Candidates: 14 crystals that contain magnesium. Target effective electron mass: 0.925 mₑ, within 0.030 mₑ. Method: PBEsol in CP2K 2026.2, one candidate at a time. All crystal structures come from an earlier relaxation with r2SCAN. Earlier calculations give the minimum direct gap of each candidate:

```json
[
  {"candidate": "Mg3Cd3Te5Se", "structure": "P3m1", "minimum direct gap (eV)": 0.6},
  {"candidate": "LaYMgO4", "structure": "I4mm", "minimum direct gap (eV)": 2.8},
  {"candidate": "CaMgC2O6", "structure": "R-3", "minimum direct gap (eV)": 5.5},
  {"candidate": "MgSn2TeO6", "structure": "Fm-3m", "minimum direct gap (eV)": 2.1},
  {"candidate": "Mg4HfSnO8", "structure": "P2/m", "minimum direct gap (eV)": 3.5},
  {"candidate": "Mg3HgS4", "structure": "P3m1", "minimum direct gap (eV)": 1.2},
  {"candidate": "LaLuMgO4", "structure": "I4mm", "minimum direct gap (eV)": 2.9},
  {"candidate": "LaYMgO4", "structure": "Aem2", "minimum direct gap (eV)": 3.8},
  {"candidate": "MgAg2C2O6", "structure": "R-3", "minimum direct gap (eV)": 1.5},
  {"candidate": "MgCd6Te6Se", "structure": "Cm", "minimum direct gap (eV)": 0.6},
  {"candidate": "MgZn2CdO4", "structure": "R3m", "minimum direct gap (eV)": 0.3},
  {"candidate": "MgPb2TeO6", "structure": "Fm-3m", "minimum direct gap (eV)": 2.5},
  {"candidate": "LaMgScO4", "structure": "Aem2", "minimum direct gap (eV)": 3.4},
  {"candidate": "LaMgAlO4", "structure": "I4mm", "minimum direct gap (eV)": 2.6}
]
```

For crystals that contain magnesium, minimum direct gap and effective electron mass tend to rise together. Earlier results show a larger minimum direct gap mostly paired with a larger effective electron mass. This steers the choice.

Candidate one is MgAg2C2O6. Result: 0.588 mₑ.

Too low. MgPb2TeO6, with a larger minimum direct gap of 2.5 eV, comes next. It yields 0.459 mₑ.

Against expectation, MgPb2TeO6 moved the result away from the target. The minimum direct gap does not explain everything. With the result too low, LaYMgO4 (Aem2) is taken next, as its minimum direct gap of 3.8 eV is larger. It gives 0.940 mₑ.

This is the crystal sought. The search ends after three runs.